## Locating a desired ionisation energy among films that contain oxygen

We screened 12 films that contain oxygen for an ionisation energy of 7.5 eV, within 0.1 eV, by calculating one candidate at a time with PBEsol in Quantum ESPRESSO 7.5.

The mean nearest-neighbour distance of each candidate, known from earlier calculations, is listed below.

| candidate | crystal structure | film | mean nearest-neighbour distance (Å) |
|---|---|---|---|
| HfSO(001) | P2_13 | 5.6 Å | 2.099 |
| TaPO5(100) | – | 10 Å, O at the surface | 1.628 |
| LaScO3(001) | Pnma | 5.6 Å | 2.085 |
| ScGa2InO6(10-10) | P-3m1 | 8.6 Å | 1.949 |
| La3YO6(010) | Cm | 3.9 Å | 2.216 |
| LiNbO3(001) | C2/c | 14.7 Å | 1.887 |
| MgSnO3(0001) | R-3 | 14.1 Å | 2.012 |
| ScNbO4(001) | P2/c | 5.1 Å | 1.886 |
| HfTiO4(100) | C2/m | 5.1 Å | 1.939 |
| Rh2O3(0001) | R-3c | 6.9 Å | 1.962 |
| Bi2O3(010) | P2_1/c | 12.1 Å | 2.143 |
| Na2TaNbO6(11-20) | R-3 | 5.5 Å | 1.947 |

Candidates were chosen according to earlier findings for films that contain oxygen, in which a larger mean nearest-neighbour distance mostly accompanied a lower ionisation energy.

We began with La3YO6(010), which gave 4.3 eV.

The result fell short of the target, so a candidate with a smaller mean nearest-neighbour distance was calculated next. For TaPO5(100), with 1.628 Å, the result was 7.6 eV.

This value fell within the tolerance, so the crystal was accepted and the search was concluded.